Calculations with PET-OMAD-S in UPET, made for one candidate at a time, are used to identify which of 10 crystals that contain titanium has a density of 5.5 g/cm³, within 0.2 g/cm³.

The table below gives the mean atomic mass of each candidate, which is available in advance.

```
candidate   structure  mean atomic mass (u)
TiTaAl2          Pmmm                  70.7
Zr2TiPdSi4         Pm                  56.1
ZrHfTi2S8        C2/m                  51.8
Ti2SiO6            C2                  24.4
Hf2TiCN2         P3m1                  74.1
TiSi3C4          Amm2                  22.5
TiTaNb2Al8         Cm                  52.5
TiPtSiGe       Pmn2_1                  85.9
TiTa2Al8W        Imm2                  67.5
TiMoCN            R3m                  42.5
```

Previous results show a trend within crystals that contain titanium: a higher mean atomic mass mostly goes with a higher density. The search uses this to choose. For the first candidate, TiTa2Al8W, the density comes out as 7.2 g/cm³. The value is above the target. Moving to a lower mean atomic mass, the search turns to Zr2TiPdSi4 (56.1 u), which gives 5.8 g/cm³. The last two results, on a straight line, point to a mean atomic mass near 53.7 u. Among the candidates not yet calculated, TiTaNb2Al8 (52.5 u) lies nearest and gives 5.5 g/cm³. The result matches the target of 5.5 g/cm³ within the tolerance, so this is the crystal that was looked for.